Tuning the mean nearest-neighbour distance of CaGeH2O4 (I-42d) by pressure

This page records a search for the pressure that brings the mean nearest-neighbour distance of CaGeH2O4 (I-42d) to 1.4223 Å (tolerance 0.0010 Å), using LDA as implemented in CP2K. Runs can be carried out at 0, 3, 6 and 9 GPa and at no other settings.

At 3 GPa, the initial calculation yields 1.4145 Å. So far the value is too low. It is known that pressure usually brings the atoms closer together. The search therefore continues with 0 GPa, and the result is 1.4222 Å. As this lies within the tolerance around the target value, 1.4223 Å, the search stops here after two runs.